**Finding the pressure that gives InPd (CsCl type) a target density**

The question addressed here is what pressure gives InPd (CsCl type) a density of 11.182 g/cm³, to within 0.030 g/cm³. Each step is a calculation with rSCAN, carried out in VASP. The available settings are limited to 0, 2.5, 5, 7.5 and 10 GPa.

At 0 GPa, the starting point, the result is 10.493 g/cm³. It is known that pressure raises the density. As the value at this point was too low, 2.5 GPa was chosen next and returned 10.683 g/cm³. Drawing a straight line through the last two results puts the target near 9.1 GPa. At 10 GPa, the nearest setting available, the value is 11.171 g/cm³. This meets the target within the tolerance, and the search finished after three runs.

Below is a complete list of the runs described in this section, in chronological order.

```
pressure (GPa)  density (g/cm³)
0                        10.493
2.5                      10.683
10                       11.171
```